We sought the crystal among 13 crystals of two elements whose heat capacity at 300 K is 26.02 J/(K·mol of atoms), within 0.10 J/(K·mol of atoms). The heat capacity at 300 K was calculated for one candidate at a time with PET-OMAD-S in UPET 0.3.1. The volume per atom of each candidate is known from earlier calculations and is listed below.

| candidate | structure | volume per atom (Å³) |
|---|---|---|
| InTe | rock salt | 29.035 |
| AlN | wurtzite | 10.466 |
| InPt3 | Cu3Au type | 15.897 |
| RbBi2 | cubic Laves | 35.899 |
| PtIr | P4/mmm | 14.532 |
| PdRu3 | Cu3Au type | 13.598 |
| TiAu | P4/nmm | 16.394 |
| SrPd5 | P6/mmm | 18.078 |
| Ga2Ru | Fddd | 13.847 |
| YCu | CsCl type | 20.069 |
| Nb3Mo | Fm-3m | 16.871 |
| SrGa2 | P6/mmm | 25.020 |
| Ir2P | antifluorite | 14.135 |

Earlier results for crystals of two elements show that those with a larger volume per atom mostly have a higher heat capacity at 300 K. This trend guides the choice of candidates. The first calculation, for SrPd5, gave 24.45 J/(K·mol of atoms). Since the value was below the target, we chose a crystal with a larger volume per atom. The choice was YCu, at 20.069 Å³, which gave 24.80 J/(K·mol of atoms). From the last two results, a linear estimate puts the target at a volume per atom of roughly 27.009 Å³. Among those left, SrGa2 is nearest with 25.020 Å³. It yielded 25.11 J/(K·mol of atoms). To raise the result, the next candidate needed a larger volume per atom. InTe, with 29.035 Å³, gave 25.86 J/(K·mol of atoms). The last result fell short of the target. We therefore moved to a larger volume per atom and calculated RbBi2 (35.899 Å³), obtaining 25.96 J/(K·mol of atoms). It is therefore the crystal that was looked for. The search required five runs.